**Target electron affinity among films that contain sulfur**

We search 14 films that contain sulfur for an electron affinity of 2.1 eV within 0.1 eV. The electron affinity of each candidate is calculated separately with LAK in VASP. The structures were not relaxed with the method used here but with r2SCAN.

Previous calculations give the band gap of all candidates. They are shown in the following table.

| candidate | crystal structure | film | band gap (eV) |
|---|---|---|---|
| CaSO4(100) | Cmcm | 3.5 Å | 5.75 |
| Na2S(111) | antifluorite | 11.3 Å | 3.01 |
| MgHg2S3(11-20) | P3m1 | 6.2 Å | 1.87 |
| BiSI(010) | Pnma | 8.3 Å | 2.50 |
| HgS(110) | zinc blende | 16.6 Å | 0.68 |
| SnSeS(110) | Imma | 5.3 Å | 1.47 |
| Pb3Se2S(11-20) | P-3m1 | 8.5 Å | 1.58 |
| ZnHgSeS(11-20) | P3m1 | 8.1 Å | 1.91 |
| ZnS(110) | zinc blende | 3.9 Å | 3.42 |
| BaCSNCl(010) | P2_1/m | 4.6 Å | 4.64 |
| MgCdS2(11-20) | R-3m | 15.2 Å | 1.48 |
| Na4SeS(101) | P4/mmm | 11.5 Å | 2.84 |
| ZnHgS2(11-20) | R3m | 7.9 Å | 1.92 |
| Zn2BeTeS2(010) | Imm2 | 7.8 Å | 2.06 |

We rely on a trend found in earlier results for films that contain sulfur. A larger band gap there mostly comes with a smaller electron affinity. This trend informs which candidate to try.

Candidate 1 is SnSeS(110). Its electron affinity is 4.5 eV.

Since the value is too high, ZnS(110) is taken next for its larger band gap of 3.42 eV. The result is 3.0 eV.

The last two results, joined by a straight line, point to a band gap of about 4.59 eV. BaCSNCl(010) is nearest among those left (4.64 eV) and gives 2.1 eV.

This value is within the tolerance. The search ends with this crystal, after three runs.